Choosing the pressure at which BaNa4N2 (I4_1/amd) attains a required mean nearest-neighbour distance

At which pressure does the mean nearest-neighbour distance of BaNa4N2 (I4_1/amd) reach 2.42 Å, to within 0.01 Å? Calculations with PBE in VASP are used to find out. Calculations can be run only at the following settings: 0, 2, 4 and 6 GPa.

The search starts at 4 GPa. The result there is 2.38 Å. The value so far is too low. Since pressure usually brings the atoms closer together, the next setting to try is 0 GPa, which gives 2.47 Å.

A linear estimate from the last two runs puts the target at roughly 2.2 GPa. We therefore run at 2 GPa, the closest available setting, and obtain 2.42 Å. This is within the tolerance of the target, and the search is complete.